# Finding the biaxial strain in the (001) plane that gives TaNbO5 (P2_1/m) the wanted volume per atom

I want to know at which biaxial strain in the (001) plane the volume per atom of TaNbO5 (P2_1/m) comes to 14.593 Å³, within 0.040 Å³. To find out, I run SevenNet-l3i5 calculations in SevenNet 0.13.0. The settings at which I am able to carry out runs are 0, +1.2, +2.4 and +3.6 %.

I begin at 0 %, which gives 14.242 Å³. My result is too low at this point. Since stretching a crystal usually gives it more volume, the next setting should be +1.2 %. It gives 14.473 Å³. I am moving the right way but have not arrived yet. The next run, at +2.4 %, gives 14.687 Å³. Between the neighbouring settings +1.2 % and +2.4 % the result passes 14.593 Å³, but neither of them comes within the tolerance. Of the two, +2.4 % is closer, giving 14.687 Å³. If I draw a straight line between them, it meets the target at roughly +1.9 %.